For MgO (rock salt), we look for the biaxial strain in the (001) plane that gives an in-plane stress of -3.0 GPa, to within 0.6 GPa. Each run is an r2SCAN calculation in VASP 6.6.1. Only the settings -1.6, -0.8, +0.8 and +1.6 % are open to calculation, and no values in between can be tried.

The search opens with a run at -1.6 %, which gives -6.4 GPa.

So far the value is too low. Physics gives a clear hint here: more stretching needs more tensile stress. Following that hint, we move to +0.8 % and obtain 2.7 GPa.

By a straight-line estimate from the two latest runs, we need about -0.70 %. The closest setting is -0.8 %, which gives -3.0 GPa.

We have our answer: -0.8 %, giving -3.0 GPa. It took three runs to get there.